The task in this entry is to find, among 11 crystals that contain cadmium, one whose transverse speed of sound is 2.153 km/s within 0.040 km/s. Each candidate is calculated separately with MACE-MPA-0+D3(BJ) in MACE 0.3.16. For each candidate, the table gives its mean nearest-neighbour distance from earlier calculations.

```
candidate            mean nearest-neighbour distance (Å)
MgZnCdO3 (P3m1)                                     2.01
Zn4CdHgS6 (Pm)                                      2.36
AlInCdO4 (R3m)                                      2.00
Mg2Zn3Cd3O8 (Pm)                                    2.02
Zn2Be3Cd2Se7 (R3m)                                  2.33
Zn3Cd5Se8 (Cm)                                      2.53
ZnGa4CdO8 (F-43m)                                   2.01
Mg2Cd4SeS5 (P3m1)                                   2.50
CdSe (zinc blende)                                  2.66
Zn2Cd2GePbO8 (Pmm2)                                 2.02
CdS (zinc blende)                                   2.54
```

The choice is guided by a trend seen earlier for crystals that contain cadmium. Where the mean nearest-neighbour distance is larger, the transverse speed of sound is mostly lower. For ZnGa4CdO8, the first candidate, the result is 3.112 km/s. To bring the value down I take Zn3Cd5Se8, whose mean nearest-neighbour distance of 2.53 Å is larger. It yields 1.671 km/s. The linear estimate through the last two points is a mean nearest-neighbour distance of 2.36 Å. The nearest candidate still open is Zn4CdHgS6, with 2.36 Å. The result is 2.156 km/s. This is the crystal I was looking for.